LaAlCu2O4 (C2/m): vary pressure until the mean nearest-neighbour distance is 1.877 Å (tolerance 0.001 Å). Calculated with PBEsol using VASP 6.6.1. Runs are available only at 0, 2.5, 5 and 10 GPa.

At 0 GPa: 1.892 Å. Value so far is too high. Since pressure usually brings the atoms closer together, the next setting is 5 GPa, which gives 1.877 Å. That meets the tolerance. No further runs needed.